Problem: find the biaxial strain in the (100) plane for which the minimum direct gap of SnSiO4 (Cmmm) is 4.032 eV, within 0.040 eV. Method: calculations with G0W0@PBE, carried out in VASP. All crystal structures had first been relaxed with PBE, and the calculations start from these. Only the settings -1.6, -0.8, 0, +0.8 and +1.6 % are available for the runs, so the answer has to be one of these.

Starting at 0 %, we obtain 3.688 eV.

Too low so far. To learn which way the value moves, we make a second run at -1.6 %, which gives 4.026 eV. Since this value lies within the tolerance, no further run is needed.